### Finding the share of Al replaced by Sc at which Al3GaB2N6 (Cm) reaches a target band gap

The aim of this numerical experiment is to find the share of Al replaced by Sc at which the band gap of Al3GaB2N6 (Cm) reaches 3.95 eV, within 0.08 eV, using PBEsol calculations in VASP 6.6.1. As a preliminary step, the crystal structures had been relaxed with PBE, and these structures were then used unchanged. Within the present set of calculations, the setting can take only the values 0, 33.3, 66.7 and 100 %, and values in between are not accessible.

The search opens with a run at 33.3 %, which gives 2.64 eV. Because the value is too low and the direction of the change is not yet known, a second calculation is carried out at 100 %, giving 2.30 eV. The last step went the wrong way, so the next run is made on the other side, at 0 %, and gives 3.90 eV. Since this falls inside the tolerance, the search ends, after three runs in total.

For reference, all runs are summarized below in the order in which they were made.

```json
[
  {"share replaced (%)": 33.3, "band gap (eV)": 2.64},
  {"share replaced (%)": 100, "band gap (eV)": 2.30},
  {"share replaced (%)": 0, "band gap (eV)": 3.90}
]
```